We used SevenNet with SevenNet-0 to work out which share of Bi replaced by Pb gave Bi (R-3m) a lattice parameter c of 11.6950 Å, allowing 0.0020 Å either way. Only the settings 0, 3.12, 6.25 and 12.5 % are admissible for the calculations.

At 12.5 %, the starting point, the calculation gave 11.6622 Å. That first run, at the outermost setting, gave a value that was too low. Nothing lay past it, so we went the other way to 3.12 %, and the result was 11.7053 Å.

Joining the last two results with a straight line pointed to about 5.4 % for the target. The run at 6.25 %, the nearest available setting, gave 11.6939 Å. That was within the tolerance, so we stopped there.